This search varies the pressure for NbRuW2O8 (Cmmm). The target lattice parameter a is 6.770 Å, within 0.004 Å. Each run is a calculation with PET-MAD-S 1.6 in UPET. Only the settings 0, 3, 6, 9 and 12 GPa can be computed.

Run 1 is at 0 GPa. It gives 6.835 Å.

The value so far is too high. Since pressure usually shortens the lattice parameters, the next setting is 3 GPa. It gives 6.812 Å.

A linear estimate from the last two runs gives about 8.5 GPa. The run is made at 9 GPa, the nearest setting. Result: 6.769 Å.

The target 6.770 Å is met within the tolerance. The search ends here.